The aim here is to find the pressure at which the mean nearest-neighbour distance of SiSn (I-4m2) equals 2.7554 Å to within 0.0030 Å. The calculations use r2SCAN as implemented in the unnamed plane-wave code. Calculations are available only at 0, 1.5, 3 and 6 GPa.

The first run, at 0 GPa, gives 2.7718 Å.

So far the value is too high. It is known that pressure usually brings the atoms closer together. The next run accordingly used 1.5 GPa and obtained 2.7551 Å.

The value falls within the tolerance, which ends the search after two runs.